# Screening crystals that contain molybdenum by transverse speed of sound

Which of 14 crystals that contain molybdenum has a transverse speed of sound of 4.085 km/s, within 0.090 km/s? We calculate the transverse speed of sound one candidate at a time with MACE-MPA-0 in MACE 0.3.16.

From earlier calculations we already know the mean nearest-neighbour distance of every candidate. The table collects these values.

```
candidate,mean nearest-neighbour distance (Å)
AlFe2Mo (Heusler),2.54
NbMo7N8 (P3m1),2.17
Cr2WMoSi8 (P-1),2.54
WMoO6 (P4/mmm),1.93
HfW2MoN4 (P-3m1),2.20
CoMoGe (P-62m),2.43
W4MoC5 (Cm),2.19
IrMo (R-3m),2.76
AgPt2IrMo4 (Pmm2),2.73
MnMoN2 (P-6m2),2.10
MoSnSe4 (Imma),2.61
NbMo (P4/mmm),2.79
FeMo4Se8 (F-43m),2.45
TaMoC2 (P-3m1),2.23
```

Among crystals that contain molybdenum, a larger mean nearest-neighbour distance mostly goes with a lower transverse speed of sound, according to earlier results. This guides our choice of candidates.

The search begins with NbMo and obtains 2.563 km/s. Since the value is too low, we choose CoMoGe, with a smaller mean nearest-neighbour distance of 2.43 Å, and obtain 2.727 km/s. The result falls short of the target. Next comes MnMoN2, whose mean nearest-neighbour distance is smaller at 2.10 Å, and it yields 4.580 km/s. A linear estimate from the last two results suggests a mean nearest-neighbour distance of roughly 2.19 Å. The closest remaining candidate is W4MoC5 (2.19 Å), which yields 4.012 km/s. With this the target 4.085 km/s is reached, and this crystal is our answer. The search uses four runs.